# Tuning the volume per atom of BC2N (Pmm2) by share of N replaced by P

The task in this entry is to find the share of N replaced by P at which the volume per atom of BC2N (Pmm2) comes to 6.307 Å³, with a tolerance of 0.200 Å³. I use PBEsol in VASP. For this question I am restricted to runs at 0, 33.3, 66.7 and 100 %.

At 100 % the result is 8.231 Å³. The first run used a setting at one end of the available range, and its result was too high. Only the settings on one side of it are left, so I run 66.7 % next. It gives 7.415 Å³.

On a straight line through the last two runs the target lies at about 21 %, so I go to 33.3 %, the nearest setting on offer. It gives 6.608 Å³. I keep going the same way, to 0 %, since the last step did not go far enough. It yields 5.839 Å³. No available setting meets the target. The neighbouring settings 0 % and 33.3 % give results on either side of 6.307 Å³, and neither is close enough. I report 33.3 % as the closest, with 6.608 Å³, and estimate by linear interpolation that the target would be reached at about 20 %.

Below, in order of execution, are all the runs covered in this entry.

```
share replaced (%)  volume per atom (Å³)
100                                8.231
66.7                               7.415
33.3                               6.608
0                                  5.839
```